**Progress report: searching crystals that contain phosphorus for a chosen shear modulus**

We are looking for a crystal among 14 crystals that contain phosphorus whose shear modulus is 16.84 GPa, to within 3.00 GPa. Each candidate is calculated with LDA in SIESTA, one after the other.

Below are the values of formation energy for all candidates, as obtained in earlier calculations.

| candidate | structure | formation energy (eV/atom) |
|---|---|---|
| Mg3AsP | Pmm2 | -0.561 |
| Al4As3P | P-43m | -0.527 |
| MgAuP | P-62m | -0.344 |
| InP | rock salt | -0.027 |
| Al4AsP3 | P-43m | -0.582 |
| NaLi5P2 | P3m1 | -0.669 |
| AlGaPN | Pmm2 | -0.695 |
| LiIn3P2Te2 | P-4m2 | -0.376 |
| CsNa2P | Heusler | -0.304 |
| MgAgP | P-62m | -0.336 |
| Ga4SbP3 | Amm2 | -0.268 |
| TaNbP2 | Imm2 | -1.085 |
| ZrCoP | half-Heusler | -1.122 |
| AlB2PN2 | Cm | -0.758 |

For crystals that contain phosphorus, previous results suggest that the formation energy and the shear modulus tend to move in opposite directions: a higher formation energy mostly means a lower shear modulus. The search makes use of this.

The first candidate is AlGaPN, and its shear modulus comes out as 66.00 GPa. That is too high, so the next candidate should have a higher formation energy. We chose CsNa2P, whose formation energy is -0.304 eV/atom, and it gives 4.70 GPa. The last two results define a straight line that reaches the target at a formation energy of about -0.381 eV/atom. Among those left, LiIn3P2Te2 is closest (-0.376 eV/atom), and its result is 16.40 GPa. This is within the tolerance, so this crystal is the one sought.